We want the pressure at which Mo3Sb2 (R-3m) has a mean nearest-neighbour distance of 2.744 Å, with a tolerance of 0.002 Å. Each run is an r2SCAN calculation in VASP. Runs can be done at 0, 3, 6 and 9 GPa, and at no other setting.

The first setting tried is 0 GPa, which gives 2.755 Å. The next run uses 6 GPa and gives 2.730 Å. This choice follows from two facts: the value so far is too high, and pressure usually brings the atoms closer together. A straight line through the last two runs reaches the target at about 2.6 GPa. The nearest available setting is 3 GPa, and it gives 2.743 Å. The result meets the target of 2.744 Å within the tolerance. The search stops here.